## Search over biaxial strain in the (10-10) plane for a target mean nearest-neighbour distance of TeO3 (R-3c)

Task: find the biaxial strain in the (10-10) plane at which TeO3 (R-3c) has a mean nearest-neighbour distance of 1.9116 Å ± 0.0008 Å, using r2SCAN in the unnamed code. No setting other than -1.6, -0.8, 0, +0.8 and +1.6 % can be run.

The run at 0 % comes first and returns 1.9170 Å. The value so far is too high. Since stretching a crystal usually moves its atoms apart, the next setting is -0.8 %, which gives 1.9116 Å. That meets the target 1.9116 Å within the tolerance. Search complete after two runs.